For Co5Mo3 (R32), we search for the share of Co replaced by Ru that gives a lattice parameter c of 8.54 Å within 0.01 Å, using PBEsol in VASP. Runs exist only at the following settings: 0, 20, 60, 80 and 100 %.

Starting at 100 %, the calculation gives 8.57 Å. A value that is too high at the outermost setting leaves only one direction open. The search therefore tries 80 % next and obtains 8.54 Å. This lies within the tolerance, so the search stops.